This search seeks the biaxial strain in the (001) plane at which the mean nearest-neighbour distance of V (bcc) equals 2.587 Å within 0.001 Å, computed with PET-MAD-S 1.6 in UPET 0.3.1. The accessible settings are restricted to -1, -0.5, 0, +0.5 and +1 %.

Starting at −0.5 % gives 2.592 Å.

The value is too high. Since stretching a crystal usually moves its atoms apart, the next setting is −1 %, which gives 2.588 Å.

This meets the target of 2.587 Å within tolerance, ending the search after two runs.